### Which share of Pb replaced by Sn gives Pb6TeSe2S3 (C2/m) the lattice parameter b we want

Goal: find the share of Pb replaced by Sn at which the lattice parameter b of Pb6TeSe2S3 (C2/m) is 4.1691 Å, give or take 0.0060 Å. The calculations are done with PBEsol in VASP 6.6.1. The available settings are 0, 33.3, 66.7, 83.3 and 100 %, and no others can be run.

The first result, at 33.3 %, is 4.2445 Å. The value is too high, but one run does not show the direction. We try 66.7 % next and get 4.2039 Å. From a straight line through the last two points, the target should be at roughly 95 %. At 100 %, the nearest setting, we get 4.1702 Å. This falls inside the tolerance, so the search is finished.